Searching among crystals of space group P4/mmm that contain oxygen for a wanted net spin moment per atom

Among 11 crystals of space group P4/mmm that contain oxygen, I searched for the one whose net spin moment per atom is 0.681 μB, with a tolerance of 0.020 μB. I calculated the net spin moment per atom for each candidate in turn using LDA in GPAW. Before these calculations, I had relaxed the crystal structures with PBEsol.

For each candidate, the density of states near the Fermi level is known from earlier calculations, as shown in the following table.

<table>
<tr><th>candidate</th><th>DOS within 0.2 eV of the Fermi level (states/eV per atom)</th></tr>
<tr><td>Sr2MnFeO6</td><td>0.363</td></tr>
<tr><td>MnFePb2O6</td><td>0.439</td></tr>
<tr><td>Ba2VSbO6</td><td>0.291</td></tr>
<tr><td>Sr2VMnO6</td><td>0.223</td></tr>
<tr><td>SrZrFe2O6</td><td>0.566</td></tr>
<tr><td>La2AlFeO6</td><td>0.254</td></tr>
<tr><td>CdFeO2</td><td>0.551</td></tr>
<tr><td>ZnFeO2</td><td>0.520</td></tr>
<tr><td>Ba2NbVO6</td><td>0.339</td></tr>
<tr><td>MgFeO2</td><td>0.463</td></tr>
<tr><td>Ba2TaVO6</td><td>0.304</td></tr>
</table>

Earlier results for crystals of space group P4/mmm that contain oxygen show that those with a higher density of states near the Fermi level mostly have a larger net spin moment per atom. I used this to guide my choice.

My first calculation was for CdFeO2, with a result of 0.749 μB. Because the result was too high, I looked for a lower density of states near the Fermi level and chose ZnFeO2 at 0.520 states/eV per atom. I got 0.684 μB. I took this crystal as the answer, having made two runs.